The task is to find, among 12 crystals of space group Cm that contain ruthenium, one whose transverse speed of sound is 2.612 km/s within 0.030 km/s. Candidates are calculated one by one with PET-OMat-S, using UPET. Values of the volume per atom, known from earlier calculations, are available for all candidates and are gathered below.

| candidate | volume per atom (Å³) |
|---|---|
| Al5Ru3Mo3 | 14.9 |
| Al3Cu3Ru4 | 13.3 |
| NiIr2RuSi8 | 15.0 |
| Al6NiPt3Ru2 | 13.8 |
| CoNi2RhRu | 12.1 |
| NiCuRu2 | 12.7 |
| Co2NiRu | 11.6 |
| Co3NiRuSi10 | 13.4 |
| Ru3Te5Se | 23.4 |
| CoIr2Ru | 13.5 |
| Co3RhRu | 12.0 |
| Ni3RhRu | 12.0 |

Among crystals of space group Cm that contain ruthenium, a larger volume per atom has mostly gone together with a lower transverse speed of sound in earlier results, and the search makes use of this.

The first candidate is Co3RhRu, whose transverse speed of sound comes out at 3.226 km/s.

The result lies above the target. The next candidate therefore has a larger volume per atom, namely NiIr2RuSi8 at 15.0 Å³, and gives 2.335 km/s.

A linear estimate from the two latest results places the target near a volume per atom of 14.1 Å³. Among the remaining candidates, Al6NiPt3Ru2 (13.8 Å³) is closest, and its result is 2.598 km/s.

Here the target of 2.612 km/s is met, and the crystal in question has been found after three runs.